# TaN (rock salt): setting the density by pressure

The question is which pressure brings the density of TaN (rock salt) to 16.33 g/cm³, within 0.06 g/cm³. Calculations with PBEsol in the unnamed plane-wave code answer it. Runs are possible only at -2, -1, 0, 0.9, 2.1, 4.5, 9, 22.5 and 30 GPa.

Starting at 0 GPa yields 15.47 g/cm³. The value so far is too low. It is known that pressure raises the density. This points to 9 GPa. The run there gave 15.84 g/cm³. A straight line through the last two results points to roughly 20.92 GPa. The next run uses 22.5 GPa, the nearest setting. It yields 16.35 g/cm³. This is within the tolerance. The search ends.

Run log, in order of execution:

| pressure (GPa) | density (g/cm³) |
|---|---|
| 0 | 15.47 |
| 9 | 15.84 |
| 22.5 | 16.35 |